Using PBEsol in VASP 6.6.1, we calculate the transverse speed of sound of 10 crystals of space group P-43m one at a time until one comes to 2.29 km/s, within 0.10 km/s. Earlier calculations give the following values of mean nearest-neighbour distance for the candidates.

| candidate | mean nearest-neighbour distance (Å) |
|---|---|
| Hf3TiNi4Sn4 | 2.59 |
| K7NaS4 | 3.11 |
| Be4SO3 | 1.75 |
| Si4GeC3 | 1.99 |
| AlIn3As4 | 2.54 |
| Zn3CdS4 | 2.35 |
| Li4Zn4SbP3 | 2.51 |
| Al4AsP3 | 2.38 |
| Ti4Pt4Si3Ge | 2.53 |
| Al3GaP4 | 2.37 |

The choice is guided by what earlier results show for crystals of space group P-43m, namely that a larger mean nearest-neighbour distance mostly comes with a lower transverse speed of sound.

The first candidate is Hf3TiNi4Sn4, with a transverse speed of sound of 2.86 km/s. Too high. The next candidate, K7NaS4, has a larger mean nearest-neighbour distance (3.11 Å) and gives 2.26 km/s. That matches 2.29 km/s within the tolerance, so this crystal is the one sought, found after two runs.